Here we want to know what biaxial strain in the (100) plane brings the density of CsRbSn2Br6 (P4/mmm) to 3.836 g/cm³, within a tolerance of 0.010 g/cm³. Each step is a calculation with PET-OMat-S+D3(BJ) using UPET 0.3.1. In this tutorial, the only settings we can run are 0, +1, +2 and +3 %.

At +3 %, the first run comes out at 3.764 g/cm³. So far the value is too low. Since stretching a crystal usually lowers its density, the next setting should lie on the side this points to, so we try +1 %. It gives 3.894 g/cm³. From the last two runs, a linear estimate puts the target at roughly +1.9 %. We take +2 %, the nearest available setting, and obtain 3.829 g/cm³. We are now within the tolerance, which ends the search after three runs.